## Screening crystals that contain barium by formation energy

This search goes through 12 crystals that contain barium to find one with a formation energy of −0.677 eV/atom, within 0.100 eV/atom. Candidates are calculated one by one with PBE, using GPAW.

The table below lists the mean atomic mass of each candidate, which is already known.

| candidate | structure | mean atomic mass (u) |
|---|---|---|
| Ba2ZnTeO6 | Fm-3m | 56 |
| BaSr2Ti4PbO12 | P4/mmm | 45 |
| BaFe2AsP | I4mm | 71 |
| Ba4ZrHf2TiO12 | I4mm | 62 |
| K2BaS2 | P-3m1 | 56 |
| BaCaMn2O6 | P-6m2 | 38 |
| BaTiSnPbO6 | P4_2/mmc | 61 |
| Ba3Al3SiGe2 | R32 | 74 |
| BaCd3O4 | Pm-3m | 67 |
| Ba4H3Cl4F | I-42m | 59 |
| BaNiSnTe4 | I-4 | 118 |
| Ba2ZnOsO6 | Fm-3m | 63 |

To decide which candidate to try, we use what is known about crystals that contain barium. Earlier results show that those with a higher mean atomic mass mostly have a higher formation energy.

Starting with BaNiSnTe4, we obtain −0.511 eV/atom. Too high. Following the rule of thumb, we pick Ba3Al3SiGe2, with a lower mean atomic mass of 74 u. The result is −0.445 eV/atom. The result for Ba3Al3SiGe2 moved away from the target, against the rule of thumb. So the mean atomic mass does not decide everything. The search continues. To lower the result, we choose a lower mean atomic mass. The candidate BaCd3O4 (67 u) gives −1.193 eV/atom. Linear estimate from the last two results: mean atomic mass about 72 u. The nearest remaining candidate, BaFe2AsP at 71 u, gives −0.672 eV/atom. No further crystals need to be checked, because this result is within the tolerance. This crystal is the one that was looked for.